# Finding the thickness of a film with (010) faces that gives HfTiN (Cmmm) the wanted density of states near the Fermi level

The question here is at which thickness of a film with (010) faces the density of states near the Fermi level of HfTiN (Cmmm) reaches 0.977 states/eV per atom, within 0.010 states/eV per atom. We answer it with PBEsol calculations in the unnamed code. Only a fixed set of settings is available for runs, namely 3.7, 7.5, 11.2 and 15 Å.

The first result, at 7.5 Å, is 0.934 states/eV per atom.
That is too low, and from one run we cannot tell which way to go, so the second run is at 11.2 Å. It gives 0.823 states/eV per atom.
Moving the other way, the run at 3.7 Å gives 0.982 states/eV per atom.
This is close enough to the target of 0.977 states/eV per atom, which ends the search after three runs.